## Finding the strain along [11-20] under uniaxial stress that gives WS2 (P6_3/mmc) the wanted volume per atom

The aim is to locate the strain along [11-20] under uniaxial stress for which WS2 (P6_3/mmc) has a volume per atom of 17.705 Å³, accurate to 0.020 Å³, and MACE calculations at the MACE-MPA-0+D3(BJ) level serve this purpose. Only the settings -2.4, -1.2, 0, +1.2 and +2.4 % are accessible to the calculations, which restricts the comparison to these points.

Starting at +1.2 %, one obtains 18.052 Å³. The result so far was too high, and since stretching a crystal usually gives it more volume, the next run used 0 %, which gave 17.931 Å³.

Linear estimation from the two most recent results places the target near −2.2 %. The closest setting on offer is −2.4 %, where the result is 17.694 Å³. This lies within the tolerance, and the search ended there.